At which strain along [111] under uniaxial stress does the density of Si3SnC4 (P-43m) reach 4.54 g/cm³, within 0.01 g/cm³? This section answers the question with MACE-MPA-0 calculations in MACE 0.3.16. Keep in mind that the settings are fixed in advance. Only -3.6, -2.4, -1.2 and 0 % can be used.

We start at -1.2 %. This gives 4.46 g/cm³. To correct a value that is too low, we use the fact that stretching a crystal usually lowers its density. This leads to -2.4 %, and the run gives 4.50 g/cm³. Following a straight line through the last two points, the target should lie near -3.6 %. So the next run is at -3.6 %, the closest setting, and gives 4.53 g/cm³. This meets the tolerance, and the search finishes.